This entry seeks, among 9 crystals that contain strontium, one with a formation energy of -2.285 eV/atom, within 0.070 eV/atom. The formation energy is calculated for one candidate at a time with SevenNet-0 in SevenNet 0.13.0.

Known values of the volume per atom from earlier calculations are collected for all candidates here.

| candidate | structure | volume per atom (Å³) |
|---|---|---|
| SrHf2PbO6 | P4mm | 14.375 |
| Sr3LaBi2 | Immm | 39.205 |
| SrRu2PbO6 | Imm2 | 12.613 |
| SrZrSnPbO6 | P4/mmm | 14.404 |
| SrAgSF | P4/nmm | 19.392 |
| KSrHfBiO6 | F-43m | 14.632 |
| Ba6Sr6Pb4S3O | Fmm2 | 36.373 |
| SrCaZr2O6 | P4/mmm | 14.610 |
| SrSc2HfO6 | P4/mmm | 12.833 |

For crystals that contain strontium, earlier results show that the formation energy is mostly higher where the volume per atom is larger. This rule guides which candidate comes next. A first calculation, for Ba6Sr6Pb4S3O, yields -1.127 eV/atom. With the result too high, SrAgSF is chosen for its smaller volume per atom of 19.392 Å³. It returns -2.020 eV/atom. Linear estimate: a volume per atom near 14.353 Å³. The closest remaining candidate is SrHf2PbO6, at 14.375 Å³, with a result of -2.995 eV/atom. With the result too low, KSrHfBiO6 is chosen for its larger volume per atom of 14.632 Å³. It returns -2.274 eV/atom. This is the crystal the search was looking for, found after four runs.